Suppose we need the in-plane stress of GaIn3AsP3 (R3m) to be −1.37 GPa, to within 0.30 GPa. At which biaxial strain in the (0001) plane does that happen? Calculations with PBEsol in VASP 6.6.1 can tell us. Keep in mind that runs can only be done at the following settings: -2, -1, +1 and +2 %.

The first calculation, at +2 %, gives 2.53 GPa. So far the value is too high. Since more stretching needs more tensile stress, the next setting should lie on the side this points to, so we try +1 %. It gives 1.31 GPa. Using a straight line through the two latest results, the estimate is about −1.2 %. The closest setting we can use is −1 %, and it yields −1.41 GPa. We are now within the tolerance, which ends the search after three runs.